Among 12 crystals that contain copper, we seek one whose elastic constant C12 equals 99 GPa within 3 GPa. The elastic constant C12 is computed with PET-MAD-S 1.6 in UPET 0.3.1, for a single candidate per run.

The table below lists the volume per atom of each candidate, known from earlier calculations.

| candidate | structure | volume per atom (Å³) |
|---|---|---|
| Hf2CuAuSi4 | P-4m2 | 15.87 |
| MgTiCu2Te4 | I-4 | 28.72 |
| Al3Cu3N2F6 | P-4m2 | 10.30 |
| CuS | zinc blende | 17.23 |
| Cs2CuBiCl6 | P4/mmm | 29.87 |
| Zn2Cu3 | R-3m | 12.45 |
| BaCuTe2 | P4/nmm | 30.81 |
| LuCuHgAs2 | P3m1 | 21.86 |
| V3ZnCu3Pd | P4mm | 12.88 |
| ZnCu | CsCl type | 12.42 |
| Cu4Br3Cl | Pm-3m | 18.39 |
| Cu2AgSbSe4 | I-42m | 24.18 |

To guide the choice, we rely on a trend seen in earlier results for crystals that contain copper: where the volume per atom is larger, the elastic constant C12 is mostly lower.

For BaCuTe2, the first candidate, the elastic constant C12 is 44 GPa.

That is too low, so a crystal with a smaller volume per atom is next: Cu4Br3Cl, with a volume per atom of 18.39 Å³. It gives 58 GPa.

The result is below the target. We therefore choose a candidate with a smaller volume per atom, namely ZnCu (12.42 Å³), and obtain 113 GPa.

A straight line through the last two results puts the target at a volume per atom of about 13.94 Å³. Of the remaining candidates, V3ZnCu3Pd (12.88 Å³) comes nearest. It gives 136 GPa.

Against expectation, the value for V3ZnCu3Pd moved away from the target. We keep in mind that the volume per atom is only a rough guide and carry on. We are above the target and go to a larger volume per atom: the calculation for CuS, with a volume per atom of 17.23 Å³, yields 84 GPa.

From a linear estimate through the two most recent results, the target should lie at a volume per atom of about 15.98 Å³. The next candidate is Hf2CuAuSi4, with 15.87 Å³, and it gives 99 GPa.

This value matches the target of 99 GPa, so the crystal is the one sought, and we stop here.